Screening crystals of four elements by minimum direct gap

This search goes through 13 crystals of four elements to find one with a minimum direct gap of 0.431 eV, within 0.100 eV. Candidates are calculated one by one with r2SCAN, using GPAW. All structures had first been relaxed with PBE. The properties were then calculated with another method.

The following table shows each candidate with its known mean atomic mass.

| candidate | structure | mean atomic mass (u) |
|---|---|---|
| LaYGa2O6 | R32 | 46.3 |
| AlGa2InO6 | R3 | 37.7 |
| Al2GaInO6 | P-6m2 | 33.5 |
| NaLaHf2O6 | P4/mmm | 61.5 |
| CsHf2InO6 | P4/mmm | 70.1 |
| ScGa3Cu4O8 | P-3m1 | 39.8 |
| BaHfMoO6 | F-43m | 56.4 |
| ScAlGaN3 | P3m1 | 30.6 |
| K2Au2I3Cl3 | Fmm2 | 95.9 |
| Al4Sb2AsP | Pm | 57.2 |
| NaLiIr2O4 | P2/m | 59.8 |
| HfCd2SiN4 | Pc | 60.9 |
| K2Sn2SbP | P3m1 | 78.1 |

Among crystals of four elements, a higher mean atomic mass mostly goes with a smaller minimum direct gap, as earlier results show. We use this to choose among the candidates. First, CsHf2InO6 is calculated. The result is a minimum direct gap of 0.888 eV. Too high. Following the rule of thumb, we pick K2Sn2SbP, with a higher mean atomic mass of 78.1 u. The result is 0.366 eV. The result lies within the tolerance around the target, which makes this crystal the answer to the search.